Finding the biaxial strain in the (001) plane that gives HfSiSn2O8 (Pmmm) the wanted band gap

We look for the biaxial strain in the (001) plane that brings the band gap of HfSiSn2O8 (Pmmm) to 1.45 eV, to within 0.03 eV, calculating with PBEsol in VASP. Only the settings -2, -1, 0, +1 and +2 % were available for the calculations.

We start at 0 %, which gives 1.58 eV. The value is above the target. With only one run we cannot tell which direction helps, so we try +2 % as well, which gives 1.28 eV. From the last two runs, a linear estimate gives about +0.9 %. We take the nearest available setting, +1 %, and obtain 1.43 eV. With this result inside the tolerance, we can stop the search.

For reference, every run from this section is collected in the following table, in the order it was carried out.

```
strain (%)  band gap (eV)
0                    1.58
2                    1.28
1                    1.43
```